Question: which of 10 crystals that contain strontium has an effective electron mass of 0.275 mₑ, within 0.020 mₑ? The effective electron mass is calculated for one candidate at a time with vdW-DF-cx in SIESTA 5.4.2. Geometries come from an earlier relaxation with PBEsol.

Band gap of each candidate, from earlier calculations:

```
candidate      structure  band gap (eV)
Ba2SrSn3O9        P4/mmm          0.748
Sr2GaSbO6         P4/mbm          0.728
BaSr2Sn3O9        P4/mmm          0.880
BaSrTi2O6             Pm          2.000
Ba2SrTi3O9            Pm          2.047
Ba2SrCaTi4O12     I4/mmm          1.807
Ba2SrHf3O9          Pmm2          3.570
Sr2ScBiO6           C2/c          1.785
BaSrZr2O6          I-42m          3.497
Sr2GaSbO6         P4/mcc          1.069
```

For crystals that contain strontium, band gap and effective electron mass have mostly risen together in earlier results: a larger band gap, a larger effective electron mass. Candidates are picked accordingly.

Run 1: BaSrTi2O6. Result 0.642 mₑ.

Since the value is above the target, Ba2SrSn3O9 follows, with its smaller band gap of 0.748 eV. It gives 0.151 mₑ.

The last two results, joined by a straight line, place the target near a band gap of 1.064 eV. Of the remaining candidates, Sr2GaSbO6 (P4/mcc) (1.069 eV) is closest. Result 0.288 mₑ.

This crystal is the one sought. Search complete.